Tuning the volume per atom of SiGe (zinc blende) by share of Si replaced by Sn

The share of Si replaced by Sn is sought at which the volume per atom of SiGe (zinc blende) comes to 24.8 Å³, to within 0.4 Å³. Runs use PBEsol with VASP 6.6.1. The answer is limited to the computed settings, which are 0, 25, 50, 75 and 100 %.

The first run, at 75 %, gives 26.5 Å³. Since the result exceeds the target and a single run cannot show the direction, 50 % is tried next. The result is 24.6 Å³. This satisfies the tolerance. No more settings are tried.